The lattice parameter b of ZrWMo2N4 (P2/m) is to reach 2.8968 Å, within 0.0007 Å, by choice of the pressure. Runs use MACE-MPA-0 in MACE. Runs are possible only at the following settings: 0, 1.5, 3 and 4.5 GPa.

Starting at 0 GPa gives 2.9109 Å. So far the result is too high, and because pressure usually shortens the lattice parameters, the search moves to 3 GPa: 2.9012 Å. A linear estimate through the last two results gives about 4.4 GPa. Nearest available is 4.5 GPa: 2.8965 Å. Result at 4.5 GPa: 2.8965 Å. This meets the target of 2.8968 Å.